## Finding the biaxial strain in the (0001) plane that gives GaInTeSe (R3m) a desired maximum zone-centre phonon frequency without LO shift

For GaInTeSe (R3m), we searched for the biaxial strain in the (0001) plane that brings the maximum zone-centre phonon frequency without LO shift to 250 cm⁻¹, allowing a deviation of 1 cm⁻¹, using PBE+D3(BJ) as implemented in GPAW 26.7.0. Runs are available at -2.4, -1.2, 0, +1.2 and +2.4 % and at no other settings.

A first run at 0 % returns 254 cm⁻¹. The value lies above the target. With only one point we cannot tell the direction, so we tried +2.4 % next and obtained 245 cm⁻¹.

From a straight line through the last pair of results, the target should be reached near +1.1 %. The nearest setting available to us is +1.2 %, and it yields 250 cm⁻¹. This is close enough to 250 cm⁻¹ to satisfy the tolerance, and the search stops at this point.

We list the complete sequence of runs below, from first to last.

| strain (%) | max. phonon at Γ, no LO shift (cm⁻¹) |
|---|---|
| 0 | 254 |
| 2.4 | 245 |
| 1.2 | 250 |